# Finding the pressure that gives Nb4VSe8 (P6_3/mmc) a target lattice parameter a

Using r2SCAN in the unnamed code, the pressure was adjusted from run to run to bring the lattice parameter a of Nb4VSe8 (P6_3/mmc) to 6.926 Å, within 0.008 Å. The available settings are limited to 0, 2, 4 and 8 GPa.

A first calculation at 0 GPa returns 6.974 Å. It is known that pressure usually shortens the lattice parameters. As the value at this point was too high, 2 GPa was chosen next and returned 6.927 Å. This is within the tolerance of the target, so the search ends here.